Calculations with revTPSS in VASP are used to search 10 crystals of space group C2 for one with a band gap of 3.7 eV, within 0.2 eV. Only one candidate is calculated at a time. Prior to these calculations, each crystal structure was relaxed with PBEsol.

The following table gives the known mean atomic mass of every candidate.

| candidate | mean atomic mass (u) |
|---|---|
| LaLuSi2O7 | 44 |
| Cu2IN | 67 |
| Ta3Nb3PN5 | 77 |
| Mg2Cd2TeSe3 | 80 |
| Si3Ge3N8 | 30 |
| V4Si7Ge | 39 |
| Si3SnO8 | 28 |
| LaScSi2O7 | 32 |
| W2MoSiGe5 | 95 |
| Ga2Ag2Se3S | 78 |

For crystals of space group C2, earlier results indicate that the band gap is mostly smaller where the mean atomic mass is higher. This trend is used in choosing the next candidate.

Si3Ge3N8 is calculated first. The result is 3.1 eV.

As the result is too low, Si3SnO8 is taken next, its mean atomic mass of 28 u being lower. The calculation gives 3.8 eV.

This crystal meets the target within the tolerance, and no further candidates are examined after two runs.